### A target formation energy among crystals of space group P4/mmm

Among 10 crystals of space group P4/mmm, I looked for one with a formation energy of -0.39 eV/atom, within 0.06 eV/atom. I calculated the formation energy with rMS-RPBEl in VASP, one candidate at a time. Each candidate's mean nearest-neighbour distance is known from earlier calculations and is given in the following table.

```
candidate  mean nearest-neighbour distance (Å)
In4NiCu                                 2.6848
TaRuPb2O6                               2.1372
TaFePb2O6                               2.1321
TaPt                                    2.7919
In4NiAg                                 2.7151
TaAu                                    2.8770
TaAlPb2O6                               2.1034
TiAlAg2                                 2.7636
TiAlCu2                                 2.5809
TaRh                                    2.7803
```

Among crystals of space group P4/mmm, the earlier calculations mostly pair a larger mean nearest-neighbour distance with a higher formation energy. I applied this rule only to crystals of space group P4/mmm when choosing the next candidate.

The first candidate was TaRuPb2O6. Its formation energy came out as -1.41 eV/atom.

Since the result was too low, the next candidate needed a larger mean nearest-neighbour distance. I chose In4NiCu, with 2.6848 Å, and got -0.10 eV/atom.

The last two results place the target at a mean nearest-neighbour distance of about 2.5636 Å on a straight line. Nearest among the remaining crystals is TiAlCu2 (2.5809 Å), which gave -0.25 eV/atom.

After three runs, I stopped the search without a match. Judging from the results so far and the rule that guided the search, the wanted crystal should have a mean nearest-neighbour distance between 2.1372 Å and 2.5809 Å, but none of the untried candidates lies in that range. The closest result was that of TiAlCu2, at -0.25 eV/atom.